Search over biaxial strain in the (010) plane for a target band gap of Si (C2/m)

For Si (C2/m), the biaxial strain in the (010) plane is varied until the band gap comes to 0.98 eV within 0.02 eV. Method: DD-r2SCANH, program: VASP. Relaxation of the structures had been done with HSE06 in advance. The available settings are limited to 0, +1.2, +2.4 and +3.6 %.

The first run is made at +3.6 %. Result: 1.22 eV. +2.4 % was chosen next, because the first run, made at one end of the range, had given a value that was too high and left settings on only one side. It gave 1.14 eV. A straight line through the last two runs reaches the target at about 0.0 %. The nearest available setting, 0 %, gives 0.80 eV. By a straight line through the two latest results, the target lies at about +1.3 %. The run at +1.2 %, nearest to it, gives 0.98 eV. This is within the tolerance, and the search ends.